### Finding the biaxial strain in the plane normal to [001] that gives MoSi2 (P6_222) a chosen pressure

I tried to determine the biaxial strain in the plane normal to [001] at which MoSi2 (P6_222) reaches a pressure of 9.9 GPa, allowing a deviation of 1.0 GPa. All runs were done with PBE in the unnamed code. Runs were possible only at -4.86, -4.7, -3.6 and -2.29 %, so I had to choose from these values.

I began with a run at -3.6 %, which gave 11.9 GPa. The value so far was too high. Since stretching a crystal lowers the pressure in it, I moved to -2.29 %, which gave 7.0 GPa. My search ended without a suitable setting. The target of 9.9 GPa falls between the results of -3.6 % and -2.29 %, and since these are neighbours, there is nothing in between to try. The closest result is 11.9 GPa, for -3.6 %. Interpolating linearly, I would expect the target at about -3.07 %.